### Finding the biaxial strain in the (010) plane for a target volume per atom in ZrHf4N5 (R-3m)

At which biaxial strain in the (010) plane does the volume per atom of ZrHf4N5 (R-3m) come to 11.886 Å³, within 0.020 Å³? This is answered with calculations in VASP, using PBEsol. Runs can be carried out at 0, +1, +2 and +3 % and at no other settings.

A first calculation at 0 % yields 11.417 Å³. The current value is too low. From physics, stretching a crystal usually gives it more volume. The search therefore moves to +2 %. This run gives 11.716 Å³.

A straight line through the last two runs reaches the target at about +3.1 %. The nearest available setting is +3 %. It gives 11.874 Å³. The result lies within the tolerance. The search took three runs in total.